Determination of the thickness of a film with (001) faces at which MoGe2 (Pnma) attains a prescribed work function

The task is to find the thickness of a film with (001) faces at which the work function of MoGe2 (Pnma) reaches 4.041 eV, within 0.006 eV. This is answered by calculations with PBEsol in GPAW 26.7.0. The settings for which runs can be made are limited to 4.3, 8.5, 12.8 and 17.1 Å. Values between or beyond these cannot be calculated.

The first run, at 4.3 Å, gives 4.120 eV. The first run, at the extreme setting, gave a value that was too high, which leaves only one direction open. The run at 12.8 Å comes next and yields 4.020 eV.

Since the results at 4.3 Å and 12.8 Å enclose the target, 8.5 Å is chosen next, between the two. The result is 4.043 eV. This is within the tolerance, and the search ends here.